This search looks among 9 films with (11-20) faces for one whose surface energy is 1.10 J/m² within 0.06 J/m², calculating candidates one by one with PET-OMAD-S in UPET. For each candidate, the mean nearest-neighbour distance has already been calculated, and these values are collected in the following table.

| candidate | crystal structure | film | mean nearest-neighbour distance (Å) |
|---|---|---|---|
| Ge2SnPb3C2(11-20) | P3m1 | 4.1 Å | 2.34 |
| CdPt2Sn(11-20) | P-6m2 | 4.1 Å | 2.63 |
| LiSbTe2(11-20) | R-3m | 6.4 Å | 2.95 |
| SnPbTeS(11-20) | R3m | 8.8 Å | 2.75 |
| Nb2CN(11-20) | R-3m | 6.3 Å | 2.10 |
| TaMoN2(11-20) | P3m1 | 6.1 Å | 1.97 |
| Be3HgSe2S2(11-20) | R3m | 3.6 Å | 2.12 |
| MgBC(11-20) | P-6m2 | 7.1 Å | 1.85 |
| SnPb4Te4Se(11-20) | R3m | 6.8 Å | 2.91 |

Since earlier results for films with (11-20) faces show a larger mean nearest-neighbour distance mostly accompanying a lower surface energy, the search among them relied on this tendency.

The search starts with LiSbTe2(11-20), for which the surface energy is 0.54 J/m². This is too low, so a crystal with a smaller mean nearest-neighbour distance comes next: CdPt2Sn(11-20), whose mean nearest-neighbour distance is 2.63 Å. It gives 1.10 J/m². That places it within the tolerance, and the search concludes after two runs.